Among 10 crystals of space group P-42m, one with a band gap of 1.99 eV within 0.08 eV is sought. Each candidate is calculated separately using HSE06@PBE in GPAW 26.7.0. The calculations used crystal structures relaxed with PBEsol. For all candidates the mean atomic mass is known in advance. The values are:

| candidate | mean atomic mass (u) |
|---|---|
| Ag2HgI4 | 132.0 |
| ZnGa2S4 | 47.6 |
| Zr3HfO8 | 48.3 |
| AlGaB2As4 | 52.3 |
| AlGaIn2P4 | 56.3 |
| Al4SbAs2P | 51.3 |
| YAlGa2N4 | 38.9 |
| Al2GaInN4 | 36.8 |
| YAl2GaN4 | 33.6 |
| Zn4Te2SeS | 78.5 |

The choice was guided by earlier results for crystals of space group P-42m, in which a higher mean atomic mass mostly comes with a smaller band gap. ZnGa2S4 is calculated first. Its band gap is 3.20 eV. The value exceeds the target. Next is Zn4Te2SeS, whose mean atomic mass is higher, at 78.5 u. The result is 1.87 eV. The result is too low, so a crystal with a lower mean atomic mass is chosen next: AlGaIn2P4, with 56.3 u. It gives 2.01 eV. Since the result agrees with 1.99 eV, this crystal is the one that was looked for.